## Target volume per atom of HfSnO4 (Cmmm): scan in strain along [010] under uniaxial stress

Target: volume per atom of HfSnO4 (Cmmm) equal to 12.51 Å³ (tolerance 0.02 Å³). Varied: strain along [010] under uniaxial stress. Method: MACE-MPA-0, MACE. No runs are provided outside the set -2, -1, 0, +1 and +2 %.

Run 1: −1 %, result 12.60 Å³.

The current value is too high. Since stretching a crystal usually gives it more volume, the next setting is −2 %, which gives 12.51 Å³. This is within the tolerance, and the search ends.